Setting the mean nearest-neighbour distance of Nb2SeS3 (single layer) through the biaxial strain in its plane

The aim is to find the biaxial strain in its plane at which Nb2SeS3 (single layer) has a mean nearest-neighbour distance of 2.495 Å, to within 0.002 Å. Calculations use PBEsol in VASP. Only the settings 0, +1.2, +2.4 and +4.8 % can be used.

A first calculation at 0 % yields 2.477 Å.

The last result is too low, and stretching a crystal usually moves its atoms apart. The next setting is +1.2 %. It yields 2.485 Å.

A linear estimate from the last two runs puts the target near +2.7 %. We run at +2.4 %, the closest setting, and get 2.494 Å.

The target is met within the tolerance, and the search is complete.